**Which share of Mg replaced by In gives Mg6CuSb (Amm2) the wanted lattice parameter a**

The aim is to find the share of Mg replaced by In at which Mg6CuSb (Amm2) has a lattice parameter a of 4.882 Å, to within 0.002 Å. Calculations use PET-MAD-S 1.6 in UPET 0.3.1. Runs are possible only at 0, 2.08, 4.17 and 8.33 %, so the answer is limited to these settings.

The first run, at 8.33 %, gives 4.863 Å. Run one was made at the edge of the available settings. Its value was too low, which leaves settings on one side only. Setting 2.08 % comes next and gives 4.895 Å. From the last two runs, a linear estimate gives 4.6 %. At 4.17 %, the closest available setting, the result is 4.881 Å. The result is close enough to 4.882 Å, and no further runs are needed.